Using the unnamed code with LDA, we determined which pressure brings the volume per atom of Nb (bcc) to 17.22 Å³, allowing a deviation of 0.04 Å³. Runs are available at -2, -1, 0, 0.9, 2.1, 4.5, 9, 15, 22.5 and 30 GPa and at no other settings.

The first run, at 0 GPa, gives 17.12 Å³. Given that pressure lowers the volume per atom, and that the value found so far is too low, the search continues at −1 GPa. The result there is 17.21 Å³. With the target of 17.22 Å³ now matched within the tolerance, the search ends after two runs.